# Finding the biaxial strain in the (001) plane that sets the in-plane stress of Ti3MoSi3Ge (Pmm2)

For Ti3MoSi3Ge (Pmm2) we seek the biaxial strain in the (001) plane that brings its in-plane stress to 4.016 GPa, allowing a tolerance of 0.400 GPa. The calculations are run with PBEsol in VASP. The settings at which a run can be made are -2.4, -1.2, +1.2 and +2.4 %, and none besides.

A first calculation at -2.4 % yields -3.383 GPa. It is known that more stretching needs more tensile stress. With the present result too low, that points us towards +1.2 %, and the calculation there gives 2.069 GPa. A straight line through the last two runs reaches the target at about +2.5 %. The nearest available setting is +2.4 %, which gives 4.137 GPa. We are within the tolerance, so the search is complete.